### Which strain along [0001] under uniaxial stress brings Mg2Ti3O8 (P6_3mc) to the set uniaxial stress

Goal: find the strain along [0001] under uniaxial stress at which the uniaxial stress of Mg2Ti3O8 (P6_3mc) reaches 0.9 GPa, within 0.2 GPa. Calculations with rigid-ion Morse in LAMMPS 22 Jul 2025 answer this. Possible settings: -1.5, -0.75, +0.75 and +1.5 % only.

First run at -1.5 % gives -2.1 GPa. Next run: +0.75 %, chosen because the value is too low and more stretching needs more tensile stress. It gives 1.0 GPa. Target reached within the tolerance after two runs, so no further runs are needed.